This protocol describes a search for the biaxial strain in the (100) plane at which the volume per atom of ZnCdW2O8 (P2) equals 12.238 Å³ within 0.020 Å³. All runs use PBE in SIESTA. In this protocol, the allowed settings are fixed to -0.8, 0, +0.8 and +1.6 %. Intermediate settings cannot be run.

Run 1 is made at 0 %. Result: 12.344 Å³. Known from physics: stretching a crystal usually gives it more volume. With the current value too high, the search moves to -0.8 % and obtains 12.232 Å³. The result is within the tolerance, which completes the search. In total we made two runs.